Which of the films that contain aluminium reaches a wanted electron affinity

Among 12 films that contain aluminium, I search for an electron affinity of 4.4 eV within 0.1 eV, using PBE+D3(BJ) in SIESTA for one candidate after another. I used structures that had been relaxed beforehand with PBE. From earlier calculations, I already have the band gap for every candidate:

\begin{tabular}{lrrr}
\hline
candidate & crystal structure & film & band gap (eV) \\
\hline
GaAlSb2(010) & Pmc2\_1 & 15.2 Å & 0.7 \\
Al3BP4(010) & Cm & 7.4 Å & 1.6 \\
Al3GaAs3P(11-20) & R3m & 4.0 Å & 2.0 \\
Ga3AlAs4(010) & Cm & 4.1 Å & 1.8 \\
AlGaCu2O4(11-20) & P-3m1 & 7.4 Å & 1.0 \\
AlGa2Sb2As(010) & Imm2 & 4.3 Å & 1.2 \\
AlGa2As2P(11-20) & P3m1 & 4.0 Å & 1.9 \\
Al4SbAsP2(010) & Cm & 10.1 Å & 0.7 \\
Al4InAs2P3(11-20) & R3m & 8.0 Å & 1.3 \\
Al2Ga3As5(11-20) & R3m & 4.1 Å & 1.8 \\
Al3Ga2As5(100) & I-4m2 & 6.1 Å & 0.4 \\
MgAlInO4(11-20) & R3m & 5.0 Å & 1.6 \\
\hline
\end{tabular}

In earlier results for films that contain aluminium, the electron affinity mostly falls as the band gap rises, so a larger band gap points to a smaller electron affinity. I picked candidates on that basis. Al3GaAs3P(11-20) comes first, and its electron affinity is 3.5 eV. To bring the value up, I pick Al4SbAsP2(010), with a smaller band gap (0.7 eV), and get 4.4 eV. This crystal meets the target of 4.4 eV, which ends the search.